We search 13 crystals of space group I-42d that contain arsenic for a minimum optical phonon frequency of 60.02 cm⁻¹, within 2.00 cm⁻¹. Each candidate needs its own calculation. These use PET-OMAD-S in UPET.

Earlier calculations give the mean nearest-neighbour distance of every candidate. These values are listed below.

```
candidate  mean nearest-neighbour distance (Å)
MgSnAs2                                  2.616
BeSnAs2                                  2.348
GaAlAs2                                  2.456
CdSnAs2                                  2.628
CuAsN2                                   1.899
SiSnAs2                                  2.493
ZnSnAs2                                  2.494
MgSiAs2                                  2.425
MgGeAs2                                  2.482
Al2AsP                                   2.394
ZnSiAs2                                  2.387
SiPbAs2                                  2.517
CaSiAs2                                  2.487
```

We know something about crystals of space group I-42d that contain arsenic from earlier results. When their mean nearest-neighbour distance rises, their minimum optical phonon frequency mostly falls. So a candidate with a larger mean nearest-neighbour distance likely has a lower minimum optical phonon frequency.

We start with MgSnAs2. The result is 56.45 cm⁻¹. Too low. We move to a smaller mean nearest-neighbour distance and choose SiPbAs2 (2.517 Å). The result is 22.58 cm⁻¹. SiPbAs2 did not behave as the rule of thumb predicts. Its result moved away from the target. The mean nearest-neighbour distance is only a rough guide. We go on. We are below the target. Next is BeSnAs2, with a smaller mean nearest-neighbour distance of 2.348 Å. Its result is 74.94 cm⁻¹. A straight line through the last two results puts the target at a mean nearest-neighbour distance of about 2.396 Å. Of the remaining candidates, Al2AsP comes nearest, with 2.394 Å. It gives 98.66 cm⁻¹. Here the rule of thumb does not hold. The result for Al2AsP went the wrong way. The mean nearest-neighbour distance is not the only thing that counts. We try further candidates. We are above the target. Next is ZnSnAs2, with a larger mean nearest-neighbour distance of 2.494 Å. Its result is 58.09 cm⁻¹. The value agrees with 60.02 cm⁻¹ within the tolerance. So this crystal is the one we wanted.